# The minimum direct gap of MgF2 (rutile) as a function of biaxial strain in the (001) plane

To establish the biaxial strain in the (001) plane that gives MgF2 (rutile) a minimum direct gap of 8.31 eV, within 0.01 eV, a series of r2SCAN+D3(BJ) calculations is run in the unnamed plane-wave code. Calculations are available only at -3.6, -2.4, -1.2 and 0 %.

At 0 %, the starting point, the calculation gives 8.14 eV. A value that is too low at the very edge of the range leaves only one direction open. Accordingly, -2.4 % is tried next, with a result of 8.31 eV. With this result inside the tolerance, the search is complete after two runs.